# Selecting among crystals of three elements by band gap

The aim is to find, among 14 crystals of three elements, a crystal whose band gap comes to 1.67 eV within 0.20 eV. The band gap of one candidate at a time is calculated with PBEsol in ABINIT. The following table lists the candidates together with their formation energy, which earlier calculations had already provided.

```
candidate	formation energy (eV/atom)
Mg4TeS3 (Pm-3m)	-1.208
TaCu3Te4 (P-43m)	-0.190
Nb6CoCu (Pm-3)	-0.013
YTaO4 (P2/c)	-3.365
ScSbO4 (I-4)	-2.030
Al4GaP5 (R3m)	-0.542
LiYF4 (I4_1/a)	-3.831
Ag3AsO4 (P-43n)	-0.596
GaIn2P3 (I-4m2)	-0.251
Mo3SiC4 (P-43m)	0.475
Hf2AlRu3 (P-3m1)	-0.768
Ag4IBr3 (Pm-3m)	-0.361
Ga3As2P (Imm2)	-0.342
Si3SnC4 (Amm2)	0.095
```

Earlier results for crystals of three elements show that those with a higher formation energy mostly have a smaller band gap, and this guided the choice of candidates.

The search begins with Ga3As2P, and the calculation gives 0.83 eV.

To bring the value up, the search turns to Hf2AlRu3, which has a lower formation energy of -0.768 eV/atom. Its result is 0.00 eV.

The result for Hf2AlRu3 moved away from the target, against the rule of thumb, which shows that the formation energy is not all that matters. The search continues from here. Being below the target, this calls for a lower formation energy. The next candidate is therefore ScSbO4, whose formation energy of -2.030 eV/atom leads to 3.65 eV.

According to a linear estimate based on the last two results, a formation energy of about -1.345 eV/atom should meet the target. Of the remaining candidates, Mg4TeS3 lies closest at -1.208 eV/atom, and the calculation returns 1.74 eV.

This crystal is the one that was looked for, and the search stopped here.